Of 15 crystals of space group Amm2, I want the one whose effective electron mass is 0.265 mₑ, within 0.030 mₑ. Calculations with r2SCAN in VASP are done for one candidate at a time.

The band gap of each candidate is known from earlier calculations and is listed below.

| candidate | band gap (eV) |
|---|---|
| YScAlN3 | 0.8 |
| YSc3In2N6 | 1.2 |
| In4AsP3 | 0.7 |
| Y2AlIn3N6 | 0.9 |
| Hf3SnO8 | 3.7 |
| Li4TeSeO8 | 3.3 |
| In8As5P3 | 0.4 |
| Li8ZrSnO8 | 3.9 |
| KScSn2O6 | 2.1 |
| Ga8As5P3 | 1.4 |
| BaCaTi2O6 | 2.5 |
| Li6SbAs | 0.9 |
| ZrSiSn2O6 | 2.4 |
| Zr2HfGeO8 | 3.2 |
| Al8As5P3 | 1.7 |

For crystals of space group Amm2, those whose band gap is larger have mostly had an effective electron mass that is larger as well, according to earlier results. That guides which candidate comes next.

1. The first candidate is Ga8As5P3, and its effective electron mass comes out as 0.080 mₑ.
2. Below target. The next choice is KScSn2O6, with a larger band gap of 2.1 eV, giving 0.256 mₑ.

With this, the crystal that meets the target of 0.265 mₑ is found, and the search ends.